### Candidate selection for a required formation energy among crystals of three elements

Which of 11 crystals of three elements has a formation energy of −3.01 eV/atom, within 0.10 eV/atom? Candidates are calculated one by one, using PBEsol in Quantum ESPRESSO. For guidance, the mean atomic mass of each candidate, already known, is tabulated below.

| candidate | mean atomic mass (u) |
|---|---|
| In2NiO4 (I4/mmm) | 50.33 |
| GeSnTe2 (Cm) | 111.63 |
| ZrWSi (Ima2) | 101.05 |
| MgAl2O4 (R3m) | 20.32 |
| Mg3PbSe4 (Pm-3m) | 74.50 |
| Zn4Al7Ga (R3m) | 43.34 |
| Ca2ZnF6 (Immm) | 28.84 |
| RbAgCl2 (P-3m1) | 66.06 |
| TaNb3Sb4 (Pmm2) | 118.34 |
| BaZrO3 (I4/mcm) | 55.31 |
| Cu2BrCl (Pmc2_1) | 60.61 |

Earlier results for crystals of three elements show that those with a higher mean atomic mass mostly have a higher formation energy. This guides the choice of candidates.

First candidate: In2NiO4, giving a formation energy of −1.01 eV/atom.

Being too high, this points towards a lower mean atomic mass. The candidate MgAl2O4, with a mean atomic mass of 20.32 u, gives −3.01 eV/atom.

This is the crystal sought, and the search ends after two runs.